## Which biaxial strain in the (001) plane gives the wanted density for ZrTaC2 (P4/mmm)

The task is to find the biaxial strain in the (001) plane at which the density of ZrTaC2 (P4/mmm) reaches 10.34 g/cm³, within 0.03 g/cm³. Calculations with PBEsol in VASP answer it. Only -1.6, -0.8, 0, +0.8 and +1.6 % can be used. Other settings are not available for runs.

At +1.6 %, the first calculation gives 10.20 g/cm³.

The value so far is too low. It is known that stretching a crystal usually lowers its density. The next setting is therefore +0.8 %. It gives 10.33 g/cm³. The result meets the target of 10.34 g/cm³ within the tolerance. The search stops after two runs.